To find which of 12 crystals of space group Cm reached a minimum direct gap of 0.819 eV, within 0.070 eV, candidates were calculated singly with vdW-DF-cx in SIESTA. The atomic positions and cells came from an earlier relaxation with PBEsol.

The table gives the mean atomic mass of each candidate, known in advance.

```
candidate   mean atomic mass (u)
Si3Ge5                        56
Sc4GaInN6                     37
Al2GaInO6                     33
Cu5Ag3O4                      59
Sc4InBN6                      32
Sc4AlInN6                     34
Cs2RbKS6                      58
Mg2Zn3CdO6                    38
YSc4InN6                      39
YScGaN3                       41
BaSrTi2O6                     42
MgZn3O4                       36
```

The choice of candidates drew on a pattern seen earlier in crystals of space group Cm: where the mean atomic mass was higher, the minimum direct gap was mostly smaller.

The first candidate was Sc4GaInN6, with a minimum direct gap of 1.373 eV. The value was too high, pointing to a higher mean atomic mass. The next candidate, YScGaN3 with 41 u, gave 0.867 eV. The search stopped at YScGaN3, whose value of 0.867 eV met the target. It had taken two runs.